Among 10 yttrium-doped crystals, one with a change in volume per atom of -1.923 % within 0.200 % is sought. r2SCAN calculations in VASP treat one candidate at a time. Earlier calculations give the distance to the site's neighbours of each candidate, listed below.

```
candidate,crystal structure,defect,mean distance to neighbours (Å)
LuScB2S6,R-3,"Y-doped, cell of 40 atoms",2.74
NbW2,cubic Laves,"Y-doped, cell of 24 atoms",3.18
SrAg2Si2,I4/mmm,"Y-doped, cell of 25 atoms",3.32
Cu2ZnSnS4,I-42m,"Y-doped, cell of 32 atoms",2.58
ZrHf2SnO8,Pmmm,"Y-doped, cell of 24 atoms",2.22
Ta2O5,Cmmm,"Y-doped, cell of 28 atoms",2.23
CdO,rock salt,"Y-doped, cell of 32 atoms",2.30
MgZn3O4,P3m1,"Y-doped, cell of 32 atoms",2.13
BaF2,fluorite,"Y-doped, cell of 24 atoms",2.32
Au,fcc,"Y-doped, cell of 27 atoms",2.95
```

Within yttrium-doped crystals, earlier data link a larger distance to the site's neighbours with a smaller change in volume per atom in most cases. This guides the choice, and the rule is not applied beyond yttrium-doped crystals.

The search begins with Y-doped Au, whose change in volume per atom comes out at 1.885 %. The result exceeds the target. Next is Y-doped SrAg2Si2, whose distance to the site's neighbours is larger at 3.32 Å, and it gives -1.930 %. This matches the target of -1.923 % within the tolerance, so the crystal is the one looked for.